## A target strain normal to the plane for Ta2NbMoC4 (C2/m): search over the biaxial strain in the (100) plane

The task is set for Ta2NbMoC4 (C2/m). At which biaxial strain in the (100) plane does its strain normal to the plane come to −1.191 %, within 0.100 %? Calculations with PBEsol in VASP are used to answer this. Only the settings -1.5, -0.75, +0.75 and +1.5 % are available for runs.

A first run at −0.75 % gives 0.607 %.

+1.5 % is chosen next. The reason is that the current value is too high and a crystal that is stretched in a plane usually gets thinner across it. The run at +1.5 % gives −1.164 %. The target of −1.191 % is therefore reached within the tolerance. The search stops here.